### The elastic constant C11 of CuBr (zinc blende) as a function of pressure

For CuBr (zinc blende), the pressure is sought at which the elastic constant C11 equals 65 GPa within a tolerance of 1 GPa. The elastic constant C11 is calculated with PBEsol using VASP 6.6.1. Calculations are available only at 0, 0.5, 1, 1.5 and 2 GPa.

The search begins at 2 GPa, where the result is 73 GPa. A value that is too high at the very edge of the range leaves only one direction open. Accordingly, 1 GPa is tried next, with a result of 69 GPa. The last two results, joined by a straight line, point to about 0.00 GPa. The nearest available setting is used, at 0 GPa, and gives 64 GPa. This satisfies the tolerance. The search therefore ends, having required three runs in total.

A complete list of the runs, in the order in which they were made, is given in the table below.

```
pressure (GPa)	C11 (GPa)
2	73
1	69
0	64
```